# Picking out one of the crystals that contain gallium by its effective electron mass

Out of 12 crystals that contain gallium, which one has an effective electron mass of 0.25 mₑ within 0.03 mₑ? Candidates are calculated one at a time with LDA in GPAW to answer this. The geometries used here come from an earlier relaxation with PBE+D3(BJ).

For each candidate, the band gap is known from previous calculations and is shown below.

```
candidate    structure  band gap (eV)
GaS           P6_3/mmc            1.4
Ga3InSe4            Pm            0.3
AlGaB2N4         P-6m2            2.1
Ga2In4Se3S3         Cm            1.0
GaB3P2N2          Pmm2            0.5
AlGaBN3         P6_3mc            1.7
Ga5InTe6            Cm            0.6
Ga3InSe3S         P3m1            0.5
Al3Ga5S8          P3m1            1.1
AlGa2B3P6         Amm2            0.7
LiGaNCl            R3m            2.3
Ga3InSe4            Cm            0.4
```

Among crystals that contain gallium, earlier results indicate that a larger band gap usually goes with a larger effective electron mass. That trend is used to guide the search. Starting with GaS, the calculation gives 0.59 mₑ. As the result lies above the target, the search continues with Ga5InTe6, where the band gap is smaller at 0.6 eV, and obtains 0.12 mₑ. A linear estimate from the last two results points to a band gap of roughly 0.8 eV. The nearest remaining crystal is AlGa2B3P6 (0.7 eV), and its result is 0.21 mₑ. The value falls short, so the next choice is Ga2In4Se3S3, whose band gap of 1.0 eV is larger. Its result is 0.23 mₑ. This is the crystal we were looking for, so the search stops here.